The following question is considered: at which share of Ni replaced by Pt is a maximum zone-centre vibration frequency of 237.44 cm⁻¹ obtained for FeNi3 (Cu3Au type), within 5.00 cm⁻¹? It is answered by calculations with PET-OMat-S in UPET 0.3.1. The settings open to calculation are restricted to 0, 33.3, 66.7, 83.3 and 100 %.

A first calculation is made at 33.3 %, giving 260.66 cm⁻¹. The result lies above the target, and one run does not indicate the direction of change. A second run is therefore made at 0 %, giving 299.15 cm⁻¹. A straight line through the last two runs reaches the target at about 53 %. The nearest available setting is 66.7 %, which gives 234.38 cm⁻¹. Since this falls within the tolerance, the search is complete, three runs having been made.